Matching a wanted band gap within a set of crystals of space group Pm

We search among 13 crystals of space group Pm for one with a band gap of 2.37 eV. A difference of 0.09 eV is allowed. Each candidate is calculated in turn with WC in SIESTA. We did not relax the structures again. They had been relaxed with PBE before.

We start from the mean atomic mass, which is known for all candidates:

| candidate | mean atomic mass (u) |
|---|---|
| ZrSi5N8 | 24.55 |
| Al2BAsN4 | 24.47 |
| PdPtSiGe | 100.55 |
| CoNi3Pt4Si8 | 77.50 |
| TaNbV2O10 | 38.27 |
| HfSi2N4 | 41.53 |
| In4TeS3 | 85.38 |
| ZrSi2N4 | 29.06 |
| Fe3CoB4 | 33.71 |
| V3Co4NiSi4 | 46.63 |
| Si2PbN4 | 45.63 |
| AlGaIn2N4 | 47.80 |
| NiCu3Ag2Sn2 | 87.81 |

We choose the next candidate with a rule from earlier results. For crystals of space group Pm, the band gap is mostly smaller when the mean atomic mass is higher.

First we calculate TaNbV2O10. Its band gap is 1.44 eV.

This is too low. So we pick a crystal with a lower mean atomic mass: ZrSi5N8, with 24.55 u. It gives 2.45 eV.

It is within the tolerance, so the search ends with this crystal.